# Target volume per atom of MoTe2 (P6_3/mmc) and the corresponding biaxial strain in the (0001) plane

We require the biaxial strain in the (0001) plane that brings the volume per atom of MoTe2 (P6_3/mmc) to 26.1 Å³ (tolerance 0.1 Å³). Runs were made with VASP 6.6.1 at the rev-vdW-DF2 level. For this study, calculations are possible at -2, -1, 0, +1 and +2 % and at no other setting.

We began at 0 %, which gives 25.4 Å³. The result stands too low, and stretching a crystal usually gives it more volume. On that basis +2 % is chosen next and gives 26.1 Å³. The value falls within tolerance, which concludes the search after two runs.